Which pressure gives AlB7N8 (P-6m2) a band gap of 2.573 eV, within 0.040 eV? Runs with PBE+D3 in CP2K settle this. We may carry out runs at 0, 1, 2 and 3 GPa and at no intermediate or additional settings.

At 0 GPa the result is 2.657 eV. The first run, at the outermost setting, gave a value that is too high. With that, the search can only move in one direction. Next comes 2 GPa, with a result of 2.325 eV. The target lies between the results at 0 GPa and 2 GPa, so we try 1 GPa, in between. It gives 2.477 eV. No setting meets the tolerance. The neighbouring settings 0 GPa and 1 GPa give results either side of the target of 2.573 eV, but neither lies close enough. The nearer is 0 GPa, with 2.657 eV, and a straight line between the two results reaches 2.573 eV at about 0.5 GPa.

The table below lists every run described above, in the order in which it was carried out.

| pressure (GPa) | band gap (eV) |
|---|---|
| 0 | 2.657 |
| 2 | 2.325 |
| 1 | 2.477 |